The task is to find, among 11 crystals that contain magnesium, a crystal whose bulk modulus is 157 GPa, to within 6 GPa. Each candidate is calculated in turn with SevenNet-l3i5 in SevenNet. The table below lists the formation energy of each candidate, taken from earlier calculations.

```
candidate           formation energy (eV/atom)
Ba4Mg2P3Cl3 (C2/m)                       -1.39
Mg3Pb3Se2S4 (Cm)                         -0.89
Mg2Hg3Se5 (Imm2)                         -0.60
MgZnSi2O6 (P2/m)                         -2.30
MgScZnAl3O8 (R3m)                        -2.84
MgZn6CdO8 (Cm)                           -1.52
Mg4Ag3Au (Im-3m)                         -0.33
Mg2SiGeO6 (R3)                           -2.40
Mg2SnS3 (Immm)                           -1.01
Li2MgGeO4 (C2/m)                         -2.11
Mg2HgTe2Se (P3m1)                        -0.73
```

For crystals that contain magnesium, a higher formation energy has mostly gone together with a lower bulk modulus in earlier results. We use this to decide which candidate to try.

1. Our first choice is Mg2Hg3Se5, and its bulk modulus turns out to be 42 GPa.
2. Below the target: a lower formation energy is needed, and Mg2SiGeO6, at -2.40 eV/atom, gives 175 GPa.
3. Joining the last two results with a straight line points to a formation energy near -2.16 eV/atom. The closest remaining candidate is Li2MgGeO4, at -2.11 eV/atom, which yields 110 GPa.
4. A straight line through the last two results puts the target at a formation energy of about -2.32 eV/atom. Of the remaining candidates, MgZnSi2O6 comes nearest, with -2.30 eV/atom, and gives 157 GPa.

This matches the target within the tolerance, so this crystal is the one we were looking for.